**Which of the crystals that contain molybdenum has the wanted minimum direct gap**

Which of these 8 crystals that contain molybdenum reaches a minimum direct gap of 0.78 eV, to within 0.04 eV? Candidates were calculated one by one, HSE06 in VASP 6.6.1. Structures were not relaxed at this level but taken from a rev-vdW-DF2 relaxation.

For guidance, the known mean atomic mass of every candidate is listed below.

| candidate | mean atomic mass (u) |
|---|---|
| W2Mo2TeSe7 (P3m1) | 103 |
| WMoTe3S (P3m1) | 116 |
| W3MoSe3S5 (P3m1) | 87 |
| WMo3S8 (Pmm2) | 61 |
| MoTeSe (P6_3mc) | 101 |
| Mo2Te3S (P3m1) | 101 |
| MoSe2 (P6_3/mmc) | 85 |
| Mo4Te5SeS2 (Pm) | 97 |

Among crystals that contain molybdenum, a higher mean atomic mass has mostly gone with a smaller minimum direct gap in earlier results, so the search uses that.

The first run, for MoTeSe, gives 1.67 eV. Above target, so the next candidate has a higher mean atomic mass: WMoTe3S at 116 u. It gives 0.79 eV. This crystal meets the target within the tolerance. Total: two runs.